# The net spin moment per atom across crystals that contain tin and the search for a match

The question here is which of 10 crystals that contain tin has a net spin moment per atom of 0.247 μB to within 0.003 μB. We calculate the net spin moment per atom candidate by candidate with PBE+D3(BJ), using the unnamed plane-wave code.

We start from the density of states near the Fermi level values of the candidates, which earlier calculations have already provided.

```json
[
  {"candidate": "VSnS4", "structure": "C2/m", "DOS within 0.2 eV of the Fermi level (states/eV per atom)": 0.4},
  {"candidate": "VSn2Se2S4", "structure": "P3m1", "DOS within 0.2 eV of the Fermi level (states/eV per atom)": 0.3},
  {"candidate": "VSn2Se3S3", "structure": "P3m1", "DOS within 0.2 eV of the Fermi level (states/eV per atom)": 0.4},
  {"candidate": "VSnTe4", "structure": "P3m1", "DOS within 0.2 eV of the Fermi level (states/eV per atom)": 0.8},
  {"candidate": "NbVSnS6", "structure": "Cm", "DOS within 0.2 eV of the Fermi level (states/eV per atom)": 0.4},
  {"candidate": "CuSnO2", "structure": "Imma", "DOS within 0.2 eV of the Fermi level (states/eV per atom)": 0.4},
  {"candidate": "VSnSe4", "structure": "P3m1", "DOS within 0.2 eV of the Fermi level (states/eV per atom)": 0.4},
  {"candidate": "VSnSe4", "structure": "P-3m1", "DOS within 0.2 eV of the Fermi level (states/eV per atom)": 0.4},
  {"candidate": "VSn2S6", "structure": "P-3m1", "DOS within 0.2 eV of the Fermi level (states/eV per atom)": 0.3},
  {"candidate": "TiVSnS6", "structure": "Cm", "DOS within 0.2 eV of the Fermi level (states/eV per atom)": 0.4}
]
```

In earlier results for crystals that contain tin, candidates with a higher density of states near the Fermi level mostly also had a larger net spin moment per atom, so we let the density of states near the Fermi level steer the search.

For VSnSe4 (P3m1), the first candidate, we obtain 0.182 μB. The value lies below the target, so we move to VSnTe4, whose higher density of states near the Fermi level of 0.8 states/eV per atom should help. It gives 0.248 μB. This meets the target of 0.247 μB within the tolerance, so the search ends with this crystal.